The task is to find the biaxial strain in the (001) plane at which Ta2NbCN2 (Imm2) has a mean nearest-neighbour distance of 2.0935 Å, within 0.0010 Å. The calculations use PBE in VASP. Results can be obtained at -2, -1, 0, +1 and +2 % only.

At 0 %, the first calculation gives 2.0996 Å. So far the value is too high. It is known that stretching a crystal usually moves its atoms apart. This points to -1 % as the next setting. The result is 2.0933 Å. This is within the tolerance. The search ends. For exactly 2.0935 Å, interpolation between the runs gives about -0.97 %.